Our task is to find, among 11 crystals that contain scandium, a crystal with a band gap of 1.85 eV, within 0.09 eV. Each candidate is calculated in turn with RPBE, using GPAW.

Each candidate's mean nearest-neighbour distance is already available from earlier calculations, and the table below sets these values out.

```
candidate,structure,mean nearest-neighbour distance (Å)
ScPt,CsCl type,2.88
ScAl2,cubic Laves,2.86
ScIrSi3,I4mm,2.47
ScNbO4,P-4m2,2.02
Sc2GaN3,P3m1,2.07
ScBO3,R-3c,1.55
ScRu,CsCl type,2.80
ScInN2,R-3m,2.30
ScAlGaBP4,P1,2.23
ScAlCu2O4,P-3m1,1.93
ScAs,rock salt,2.77
```

Our choice is guided by earlier results for crystals that contain scandium, in which a larger mean nearest-neighbour distance mostly went along with a smaller band gap.

Our first choice is ScIrSi3, for which we obtain 0.00 eV.

As the last result is too low, we pick ScNbO4, whose mean nearest-neighbour distance of 2.02 Å is smaller, and find 1.94 eV.

Since this is within the tolerance of the target, this crystal is the one we were looking for.